### Density of CoSi (P2_13) as a function of pressure

For CoSi (P2_13), the density should be 7.29 g/cm³, within 0.03 g/cm³. Which pressure gives this? r2SCAN calculations in the unnamed plane-wave code are used to find out. We can run the calculation at -2, -1, 0, 1.8, 4.2, 9, 15, 18, 30, 45, 60 and 100 GPa only.

First run: 0 GPa. Result: 6.86 g/cm³.

At this point the value is too low. The next setting follows from a known fact: pressure raises the density. So we take 9 GPa. This gives 7.10 g/cm³.

The last two runs give a straight line. It reaches the target at about 16.1 GPa. We run at 15 GPa, the nearest setting, and get 7.24 g/cm³.

From the last two runs, a straight line puts the target at about 17.1 GPa. The nearest setting is 18 GPa. There we get 7.31 g/cm³.

The value lies within the tolerance, so we stop.